## Screening of crystals that contain silicon for a target band gap

The task is to find which of 9 crystals that contain silicon has a band gap of 2.3 eV, within 0.1 eV. Single-candidate runs with PBE in GPAW are used. Structures: relaxed with PBEsol prior to the calculations reported here.

The following table gives the mean atomic mass, known beforehand, for every candidate.

```
candidate         mean atomic mass (u)
Mg2TiSiO6 (R3)                      22
HfCoSi2 (Pmmm)                      73
Si5C (I-4m2)                        25
Si3N4 (P31c)                        20
SiGePb2O8 (Pm)                      54
WSiGe (Pmc2_1)                      95
VCo8Si2Ge (Pm)                      54
Zr2HfSiS8 (Pmm2)                    54
ZrSi3C4 (P3m1)                      28
```

Earlier results for crystals that contain silicon show that those with a higher mean atomic mass mostly have a smaller band gap. This guides the choice of candidates. The first candidate is Si5C. Its band gap comes out as 0.0 eV. Since the result falls short of the target, the search turns to Si3N4, whose mean atomic mass is lower, at 20 u. Its result is 4.7 eV. By a linear estimate, the target corresponds to a mean atomic mass of roughly 23 u. Of those left, Mg2TiSiO6, at 22 u, is the closest and yields 3.4 eV. The closest result was that of Mg2TiSiO6, 3.4 eV. By the computed values and the search rule, the wanted mean atomic mass lies between 22 u and 25 u. The list of untried candidates contains none in this range, and the search ends here without a match.